Of 8 crystals of space group P2_1/c that contain oxygen, I want the one whose lattice parameter a is 5.12 Å, within 0.03 Å. Calculations with LDA in CP2K are done for one candidate at a time.

The following table gives the known mean atomic mass for every candidate.

| candidate | mean atomic mass (u) |
|---|---|
| CaLa2TiO6 | 46.2 |
| ZrO2 | 41.1 |
| VO2 | 27.6 |
| La2MgTiO6 | 44.6 |
| TiO2 | 26.6 |
| ZrSnO4 | 45.7 |
| Sn2P2O7 | 37.4 |
| SiGeO4 | 27.5 |

The choice is guided by earlier results for crystals of space group P2_1/c that contain oxygen. In these, crystals with a higher mean atomic mass mostly also have a larger lattice parameter a. First candidate: CaLa2TiO6, with a lattice parameter a of 5.61 Å. Above target. The next choice is Sn2P2O7, with a lower mean atomic mass of 37.4 u, giving 5.05 Å. Since the value is too low, a higher mean atomic mass is needed. ZrO2 has 41.1 u and gives 5.08 Å. The last two results, on a straight line, call for a mean atomic mass near 46.0 u. ZrSnO4 comes closest with 45.7 u and gives 5.12 Å. With this, the crystal that meets the target of 5.12 Å is found, and the search ends.